The aim here is to find which of 10 crystals that contain tellurium has a band gap of 2.9 eV within 0.1 eV, calculating the band gap with G0W0@PBE in VASP 6.6.1 for one candidate at a time. Before these calculations, all structures were relaxed with PBEsol.

Known values of the mean atomic mass for all candidates are collected in the following table.

| candidate | mean atomic mass (u) |
|---|---|
| Mg2TeS (P3m1) | 52.07 |
| Be4TeSe3 (P-43m) | 50.07 |
| CaMgTe2 (P3m1) | 79.90 |
| Li8TeS3 (Pm-3m) | 23.28 |
| MgCdTe2 (P3m1) | 97.98 |
| Na2YTe2F (Cmmm) | 68.18 |
| ZnCdTeSe (P3m1) | 96.09 |
| MgScTe2I (I-4m2) | 90.27 |
| Ba2SrTeO6 (R-3) | 58.59 |
| LaYTe3 (P3m1) | 122.12 |

For crystals that contain tellurium, previous results indicate that the band gap is mostly smaller when the mean atomic mass is higher, and the search made use of this.

1. The search begins with LaYTe3, which gives a band gap of 1.3 eV.
2. As the result falls short of the target, MgScTe2I, with a lower mean atomic mass of 90.27 u, is calculated next and gives 2.0 eV.
3. Drawing a straight line through the last two points gives a mean atomic mass of roughly 49.32 u for the target, and the nearest remaining candidate, Be4TeSe3 (50.07 u), yields 2.9 eV.

That matches 2.9 eV within the tolerance, so this crystal is the one being looked for.